The aim is to find the thickness of a film with (0001) faces that brings the electron affinity of TiNiO3 (R-3) to 4.7 eV, within 0.2 eV. We answer this with PBE in VASP. The available settings are limited to 4.6, 9.2, 13.8 and 18.4 Å.

Our starting point is 13.8 Å, with a result of 6.8 eV. The value exceeds the target. To find the direction, we run a second calculation at 4.6 Å, which gives 2.2 eV.

We narrow the range between 4.6 Å and 13.8 Å with a run at 9.2 Å, which yields 4.8 eV. This satisfies the tolerance, and the search concludes.